## Matching a target minimum direct gap within a set of crystals of space group R-3

Objective: one of 10 crystals of space group R-3 with a minimum direct gap of 4.245 eV, to within 0.100 eV. Method: PBEsol in GPAW, one candidate per run. Crystal structures were relaxed beforehand with r2SCAN. The following table lists the known mean atomic mass of each candidate.

| candidate | mean atomic mass (u) |
|---|---|
| CaSnB2O6 | 28 |
| MgSnB2O6 | 26 |
| BaSnB2O6 | 37 |
| NbGaF6 | 35 |
| NiSnO3 | 45 |
| WTeO6 | 51 |
| NbGaCl6 | 47 |
| CdTiO3 | 42 |
| TeSO6 | 32 |
| SrSnB2O6 | 32 |

Candidates are ordered using a trend found earlier for crystals of space group R-3, in which a higher mean atomic mass mostly goes with a smaller minimum direct gap. The first calculation, for WTeO6, yields 2.319 eV. The result is too low. Next is a crystal with a lower mean atomic mass: BaSnB2O6, with 37 u. It gives 3.963 eV. The last two points, taken as linear, give a mean atomic mass of about 35 u for the target. The nearest remaining candidate, NbGaF6 with 35 u, gives 3.216 eV. For NbGaF6, the deviation from the target increased against expectation. Mean atomic mass alone does not determine the outcome. Since the value falls short, the search moves to CaSnB2O6, whose mean atomic mass of 28 u is lower. It gives 4.180 eV. The crystal therefore matches the target of 4.245 eV within tolerance, after four runs.